## Screening of crystals of space group C222 by bulk modulus

Target for this search: a bulk modulus of 183 GPa, within 5 GPa, among 10 crystals of space group C222. The candidates are calculated one by one with PBEsol in the unnamed plane-wave code.

The formation energy of each candidate is known from earlier calculations and is listed below.

```
candidate,formation energy (eV/atom)
Al6BiSbAs4,-0.2572
Ta2NbSi2Ge4,-0.4295
TiV2Si6,-0.6165
Ga2InSb3,-0.0932
V2Zn3Al3,-0.0816
Zr2TaGe6,-0.5337
Al5InAs6,-0.3931
Nb2VSi6,-0.6178
CoAuSn8,-0.1305
Ti2NbSi4Ge2,-0.5968
```

The choice is guided by a trend seen in earlier results for crystals of space group C222: where the formation energy is higher, the bulk modulus is mostly lower. The first calculation, for TiV2Si6, yielded 176 GPa. The value lies below the target. The next calculation was for Nb2VSi6, which has a lower formation energy (-0.6178 eV/atom), and the result was 186 GPa. This identifies the crystal in question, and no further candidates were examined.